The question is at which biaxial strain in the (001) plane the density of TaPt3 (Pmmn) reaches 20.269 g/cm³, within 0.030 g/cm³. I answered it with PET-OMat-S calculations in UPET. We can run the calculations at -3, -2, -1 and 0 % and at no other setting.

Starting at 0 %, the result is 20.038 g/cm³.
So far the value is too low. The next setting follows from the fact that stretching a crystal usually lowers its density, which points to -2 %. Its result is 20.457 g/cm³.
A straight line through the last two runs reaches the target at about -1.1 %. The nearest available setting is -1 %, which gives 20.254 g/cm³.
That meets the target within the tolerance, and the search ends there.